The aim is to find the biaxial strain in the (001) plane at which the strain normal to the plane of MgSiO3 (Pbcn) comes to 0.5 %, within 0.1 %. Calculations with rigid-ion Morse in LAMMPS 22 Jul 2025 are used for this. Runs can be carried out at the following settings only: -2.4, -1.2, +1.2 and +2.4 %.

The search begins at +1.2 %, with a result of -0.4 %. It is known that a crystal that is stretched in a plane usually gets thinner across it. With the current value too low, this points to -2.4 % as the next setting, which gives 1.1 %.

A straight line through the last two runs reaches the target at about -1.0 %. The nearest setting available is -1.2 %, which gives 0.5 %. The result lies within the tolerance of the target value, so the search is complete after three runs.